Among 10 crystals of space group C2, we look for one with a Debye temperature of 140.5 K, to within 20.0 K. Each candidate is calculated in turn, with PET-OMat-S in UPET.

For each candidate we already know the mean atomic mass, shown in the table below.

| candidate | mean atomic mass (u) |
|---|---|
| ZrTi2NbSi6Ge2 | 49.5 |
| In2CuAgSe2S2 | 77.9 |
| In4CuAuSn4 | 119.5 |
| Ga2Cu2SeS3 | 55.2 |
| Na2HfWO6 | 50.4 |
| ZrTiSi3Ge | 49.3 |
| ZrTi2VSi6Ge2 | 46.0 |
| CdHg5S6 | 109.0 |
| Cu2B2Te3S | 70.4 |
| Ge3Sn3N8 | 49.0 |

For crystals of space group C2, earlier results suggest a simple rule: a higher mean atomic mass mostly means a lower Debye temperature. We follow it here.

We begin with Cu2B2Te3S, which gives 331.1 K. The value is too high. Going to a higher mean atomic mass, the next candidate is CdHg5S6 at 109.0 u, giving 127.8 K. That matches 140.5 K within the tolerance, so this crystal is our answer.